Finding the strain along [0001] under uniaxial stress at which AuSn (NiAs type) reaches a target volume per atom

We want the strain along [0001] under uniaxial stress at which AuSn (NiAs type) has a volume per atom of 22.999 Å³, give or take 0.010 Å³. To find it we run HSE06 calculations with the unnamed code. We're limited here, because the only settings available for a run are -1, -0.5, 0, +0.5 and +1 %.

First we try +0.5 %. That gives 23.055 Å³. What we have so far is too high. Physics helps here: stretching a crystal usually gives it more volume. Following that, the next setting is 0 %, and it gives 23.001 Å³. So we have hit the target of 22.999 Å³ within the tolerance, and it took two runs in total.